Calculations with MACE-MPA-0+D3(BJ) in MACE were run on one candidate at a time to find which of 8 crystals that contain bismuth had a Debye temperature of 546.23 K, within 10.00 K. Values of volume per atom for each candidate, taken from earlier calculations, were as follows.

```
candidate	structure	volume per atom (Å³)
LaScAlBiO6	R3	12.2
Ba2TaBiO6	C2/m	16.0
Ba2BiSbO6	Fm-3m	16.1
Ba2TaBiO6	Fm-3m	16.2
Si4BiSb3O14	R-3m	10.7
Lu2GaBiO6	P-6m2	13.9
LiInBiSb7Te14	Pm	31.0
AgBiPI	R3m	26.1
```

In earlier results for crystals that contain bismuth, a lower Debye temperature was mostly found where the volume per atom was larger. This trend guided the search.

The search began with AgBiPI, whose Debye temperature came out as 122.42 K. Since the last result fell short of the target, Si4BiSb3O14 was tried next, as its volume per atom of 10.7 Å³ was smaller. It gave 550.36 K. This crystal was within the tolerance of the target, and the search ended after two runs.